Using HSE06 in the unnamed code, we searched among 10 crystals of space group Cmmm for one whose density is 8.9 g/cm³, allowing a deviation of 0.2 g/cm³, and calculated the candidates one by one. For each candidate we already had the mean atomic mass, as shown in the following table.

```
candidate    mean atomic mass (u)
TaNbAl10Pt4                 82.75
TiNbPd14                   101.92
ScAlN2                      24.99
Al4Ni3Ag                    48.98
ZrTaCo4Si4                  62.02
ScWO4                       48.80
AlGaCu10Hg4                 95.91
Ta2Se5                     108.11
NbRu                        96.99
BaSrO4                      48.16
```

Since earlier work on crystals of space group Cmmm found that a higher mean atomic mass usually accompanies a higher density, the candidates were chosen with this in mind. Our starting point was ZrTaCo4Si4, for which the calculation gave 8.1 g/cm³. That was lower than wanted, so the search continued with TaNbAl10Pt4, which has a higher mean atomic mass at 82.75 u. Its result was 9.0 g/cm³. The search therefore stopped with this crystal as the one being looked for.